Calculations with PBEsol in VASP 6.6.1 are used to track down the biaxial strain in the (001) plane at which the band gap of ZrPtGe (half-Heusler) comes to 1.076 eV, allowing a margin of 0.009 eV. Because runs can only be performed at -4.5, -3, -1.5 and 0 %, the question comes down to choosing among these settings.

Starting at −1.5 %, the calculation returns 1.196 eV. This result is above the target, and one run alone cannot show which way the setting should move, so the next run is made at −4.5 %, giving 1.074 eV. With that, the target of 1.076 eV is met within the tolerance, and two runs turned out to be enough.